Finding the thickness of a film with (110) faces that gives Mg3ZnO4 (P4/mmm) a desired band gap

At which thickness of a film with (110) faces does the band gap of Mg3ZnO4 (P4/mmm) come to 2.93 eV, within a tolerance of 0.01 eV? To answer this, a series of r2SCAN calculations was run in the unnamed code. Before these calculations were carried out, the crystal structures had been relaxed with a different method, PBEsol. Calculations are available only at 4.2, 6.3, 8.5 and 10.6 Å, so the answer can be given only in terms of these settings.

A first calculation at 8.5 Å gives a value of 3.03 eV. The value lies above the target, but one run alone cannot show which way to go, and a second run at 6.3 Å therefore follows. It gives 2.92 eV. The result is thus within the tolerance, which concludes the search after two runs.